In this part I wanted to find out which of 15 crystals that contain niobium has a shear modulus of 100.0 GPa, within 3.0 GPa. I calculated the shear modulus for one candidate at a time with PET-MAD-S 1.6 in UPET.

For each candidate, the formation energy is known from earlier calculations, as shown in the following table.

| candidate | structure | formation energy (eV/atom) |
|---|---|---|
| TaNbRu2 | P4/mmm | -0.3159 |
| TaNbW2As8 | Cm | -0.3343 |
| NbMo3N4 | C2/m | -0.6814 |
| Ta5NbC3 | Cm | -0.7072 |
| TiTaNb2 | Heusler | 0.0226 |
| TiNbB2 | P4/mmm | -0.5347 |
| Nb3AsP2 | Cm | -1.0030 |
| Zr2NbMo2C5 | I4/mmm | -0.4921 |
| Nb6BiSb | Pm-3 | -0.2020 |
| HfNb2N3 | C2/m | -1.4256 |
| ZrHfNbN3 | P3m1 | -1.6838 |
| Ta3NbC4 | R-3m | -0.7253 |
| Nb4CN2 | I-4m2 | -0.9752 |
| NbAl6W | P4/mmm | -0.3424 |
| Nb2CuAuSi4 | P-4m2 | -0.3595 |

Among crystals that contain niobium, a higher formation energy mostly goes with a lower shear modulus, according to earlier results. This helped me decide which candidate to try.

1. The first candidate I calculated was TaNbRu2, and its shear modulus came out as 49.5 GPa.
2. Since the result was below the target, I moved to a lower formation energy and tried Nb3AsP2 (-1.0030 eV/atom), which gave 97.3 GPa.

That meets the target of 100.0 GPa within the tolerance, so this is the crystal I wanted, found after two runs.